The question was at which pressure the lattice parameter a of LaMnO3 (cubic perovskite) reaches 3.9167 Å, within 0.0040 Å. We answered it with CHGNet 0.3.0 calculations in the chgnet package. Calculations could be set up at 0, 3, 6, 9 and 12 GPa and at no other settings.

Starting at 9 GPa, we obtained 3.8829 Å. Because pressure usually shortens the lattice parameters and the last result was too low, the next setting followed directly: 3 GPa. Its run gave 3.9184 Å. With that, the target was met and the search was closed.